The minimum direct gap of crystals that contain boron: selection of a crystal with the wanted value

The minimum direct gap is calculated with r2SCAN0 in VASP for one candidate at a time, until one of 12 crystals that contain boron gives 3.1 eV within 0.1 eV. The calculations were based on structures previously relaxed with r2SCAN. The candidates are listed with their known mean atomic mass.

```json
[
  {"candidate": "ScAlBN3", "structure": "P3m1", "mean atomic mass (u)": 21},
  {"candidate": "GaBPN", "structure": "Pmc2_1", "mean atomic mass (u)": 31},
  {"candidate": "AlB2N3", "structure": "Imm2", "mean atomic mass (u)": 15},
  {"candidate": "InB2PN2", "structure": "P3m1", "mean atomic mass (u)": 33},
  {"candidate": "Y6ScBN8", "structure": "P2/m", "mean atomic mass (u)": 44},
  {"candidate": "YAlBN3", "structure": "P3m1", "mean atomic mass (u)": 28},
  {"candidate": "AlGaBN3", "structure": "P3m1", "mean atomic mass (u)": 25},
  {"candidate": "B2PN", "structure": "R3m", "mean atomic mass (u)": 17},
  {"candidate": "GaB2PN2", "structure": "P3m1", "mean atomic mass (u)": 25},
  {"candidate": "AlBPN", "structure": "Pmc2_1", "mean atomic mass (u)": 21},
  {"candidate": "In2BN3", "structure": "P3m1", "mean atomic mass (u)": 47},
  {"candidate": "AlB2PN2", "structure": "P3m1", "mean atomic mass (u)": 18}
]
```

Earlier results for crystals that contain boron show that those with a higher mean atomic mass mostly have a smaller minimum direct gap. This is used to guide the choice of candidates.

First, GaBPN is calculated. Its minimum direct gap is 2.3 eV.

Since the value is too low, GaB2PN2 is calculated next for its lower mean atomic mass of 25 u. The result is 3.1 eV.

This crystal is therefore the one that was sought, and the search ends.